Which of 9 crystals of four elements has a density of 7.2 g/cm³, within 0.2 g/cm³? The density is calculated with PBEsol in GPAW, one candidate at a time. The following table gives the known mean atomic mass for every candidate.

```
candidate           mean atomic mass (u)
BeCd2Te2Se (P3m1)                     95
Si2GePbO8 (C2)                        39
Sc2V2CoCu (P4/mmm)                    52
In2AgAuSn6 (C2)                      125
RbLaSn2O6 (I-42m)                     56
MnFeNiPt (Pmmm)                       91
Hg3SnTeS3 (Pmm2)                     118
MgCdGe2O6 (R3)                        38
Sc2ZnSiO6 (P-6m2)                     28
```

Earlier results for crystals of four elements show that those with a higher mean atomic mass mostly have a higher density. This guides the choice of the next candidate.

1. The calculation for Sc2ZnSiO6, the first candidate, gives 4.3 g/cm³.
2. Below the target: the next choice is RbLaSn2O6, with a higher mean atomic mass of 56 u, giving 6.9 g/cm³.
3. The value falls short of the target. A crystal with a higher mean atomic mass is next, MnFeNiPt with 91 u, and it gives 12.5 g/cm³.

Outcome of the search: no crystal found. The guiding rule, applied to the data collected, narrows the mean atomic mass of the wanted crystal to the range from 56 u to 91 u. No candidate left untried has a mean atomic mass inside it. Closest so far: RbLaSn2O6, at 6.9 g/cm³.